# WO3 (ReO3 type): matching a target mean nearest-neighbour distance by adjusting the biaxial strain in the (111) plane

Using VASP 6.6.1 with PBEsol, we search for the biaxial strain in the (111) plane at which WO3 (ReO3 type) has a mean nearest-neighbour distance of 1.9243 Å, to within 0.0010 Å. Runs can be done at 0, +1.2, +2.4 and +3.6 %, but not at any setting in between or beyond.

We start at 0 % and get 1.9041 Å. Physics helps here: stretching a crystal usually moves its atoms apart. As the current value is too low, we move to +2.4 %. The result is 1.9172 Å. A straight line through the last two runs reaches the target at about +3.7 %. The nearest available setting is +3.6 %, which gives 1.9244 Å. That falls close enough to 1.9243 Å, and the search is done.